We determine at what strain along [010] under uniaxial stress the transverse strain of CdAg2SiSe2S2 (C2) comes to -0.7 % within a tolerance of 0.1 %. The calculations are carried out with PET-OMat-S in UPET. Only the settings -1.6, -0.8, +0.8 and +1.6 % are admissible in the runs, which means that the search proceeds over these values alone.

At -1.6 %, the starting point of the search, the result is 0.6 %.

As the current result is too high and a crystal that is stretched in one direction usually shrinks across it, the search continues on the side this indicates, with -0.8 %. That run gives 0.3 %.

Drawing a straight line through the two most recent results, we estimate that the target is reached near +1.87 %. We therefore run at +1.6 %, the closest available setting, and obtain -0.7 %.

That is close enough to the target, so the search stops at this point, having taken three runs.